## Which strain along [110] under uniaxial stress brings the minimum direct gap of Mg2SeS (P4/mmm) to a set value?

You vary the strain along [110] under uniaxial stress for Mg2SeS (P4/mmm) until its minimum direct gap comes to 2.216 eV within 0.006 eV. The calculations run in GPAW with WC. All calculations use geometries relaxed beforehand with PBEsol. Only the settings -1.5, -0.75, 0, +0.75 and +1.5 % are available for runs.

You start at 0 % and obtain 2.264 eV.

Too high, and with only one point you cannot tell the direction. The next run, at +1.5 %, gives 2.170 eV.

A straight line through the last two runs reaches the target at about +0.77 %. The nearest available setting is +0.75 %, which gives 2.215 eV.

The value is within the tolerance, and the search ends after three runs.

The following table gathers the runs described above, in the order in which they ran.

```
strain (%)	minimum direct gap (eV)
0	2.264
1.5	2.170
0.75	2.215
```